# Finding the pressure at which LaLuAl2O6 (P4/mmm) reaches a wanted mean nearest-neighbour distance

This search targets a mean nearest-neighbour distance of 2.0080 Å (within 0.0007 Å) for LaLuAl2O6 (P4/mmm), varying the pressure. All runs use PET-OMat-S in UPET 0.3.1. Runs can be performed at 0, 1.5, 3 and 4.5 GPa, but not at any intermediate setting.

Our first run is at 4.5 GPa and gives 1.9985 Å. The result so far is too low. Since pressure usually brings the atoms closer together, we move to 3 GPa, which gives 2.0030 Å. By a linear estimate the target lies near 1.3 GPa. The nearest setting we can use is 1.5 GPa, which gives 2.0076 Å. That result meets the target of 2.0080 Å within the tolerance, and we stop after three runs.

The runs are gathered in the table that follows, in the order they were performed.

```
pressure (GPa)	mean nearest-neighbour distance (Å)
4.5	1.9985
3	2.0030
1.5	2.0076
```